We search for the share of P replaced by Bi that brings the volume per atom of SrSbP (P4/nmm) to 33.0 Å³ within 0.4 Å³, using r2SCAN in VASP. Runs are available at 0, 25, 50, 75 and 100 % and at no other setting.

We start at 100 % and obtain 36.4 Å³.

The opening run at the edge of the range returns a value above the target. That leaves settings on one side only, and 75 % comes next, with a result of 34.7 Å³.

A straight line through the last two runs reaches the target at about 50 %. The nearest available setting, 50 %, gives 32.8 Å³.

The run at 50 % gives 32.8 Å³, which meets the target of 33.0 Å³. The search takes three runs.